## Biaxial strain in the (001) plane required for a target minimum direct gap of Mg2TeSe (I-42d)

The biaxial strain in the (001) plane is sought at which Mg2TeSe (I-42d) has a minimum direct gap of 4.53 eV within 0.02 eV. Each run is a GLLB-SC calculation in GPAW. The structures used here are those relaxed with r2SCAN. The choice of setting is restricted to -1.2, 0, +1.2 and +2.4 %.

First run: −1.2 %, with 4.57 eV. Since the first run, at an extreme setting, came out too high, only the settings on one side remain. Setting 0 % follows and gives 4.47 eV. The search ends without a match. Settings −1.2 % and 0 % are neighbours whose results bracket 4.53 eV, yet both fall outside the tolerance. Closest is −1.2 %, at 4.57 eV, and a straight line between the two results meets the target near −0.7 %.